I have 11 crystals of space group R-3m to choose from, and I want one with a density of 6.07 g/cm³ within 0.20 g/cm³. I compute the density for one candidate at a time, with PBEsol in the unnamed code.

Here is the mean atomic mass of every candidate, known in advance.

| candidate | mean atomic mass (u) |
|---|---|
| Y4CdAgHg2 | 122.1 |
| Y2AsTe | 95.1 |
| AgMo | 101.9 |
| In2Ni3S2 | 67.1 |
| Nb4W3 | 131.9 |
| Ag4Se3 | 95.5 |
| AlInBi2 | 139.9 |
| V2CN | 32.0 |
| CsCd4P3 | 84.4 |
| Zn2InN | 64.9 |
| ZnCu | 64.5 |

To choose the next candidate, I relied on earlier results for crystals of space group R-3m: in these, a higher mean atomic mass mostly comes with a higher density.

First I calculated ZnCu, and the density is 8.66 g/cm³.

Above target, so the next candidate is V2CN, with a lower mean atomic mass of 32.0 u. It gives 6.16 g/cm³.

With this result, I have found the crystal I was looking for, after two runs.